Which of 10 crystals of space group Pmm2 that contain rhodium has a mean nearest-neighbour distance of 2.59 Å, within 0.01 Å? We calculate the mean nearest-neighbour distance for one candidate at a time with PBEsol in VASP. For guidance, the table below gives the known mean atomic mass of every candidate.

| candidate | mean atomic mass (u) |
|---|---|
| Al6Ni3Rh2Ru | 53.7 |
| Al6Co2NiCuRh2 | 50.7 |
| Al5NiRh2 | 49.9 |
| TiNbAl2Rh4 | 75.8 |
| Al8Co3Cu3Rh2 | 49.3 |
| LaYRh2As2 | 97.2 |
| Al4NiRh2Ir | 70.6 |
| PtRhMo2 | 122.5 |
| NiPd2Rh | 93.6 |
| AlCuRh2 | 74.1 |

For crystals of space group Pmm2 that contain rhodium, a higher mean atomic mass has mostly gone along with a larger mean nearest-neighbour distance in earlier results. That trend guides which candidate to try. The search opens with Al4NiRh2Ir, and its mean nearest-neighbour distance is 2.54 Å. The value falls short, so we move to NiPd2Rh, with a higher mean atomic mass of 93.6 u, and obtain 2.59 Å. This is the crystal we were looking for, so the search stops here.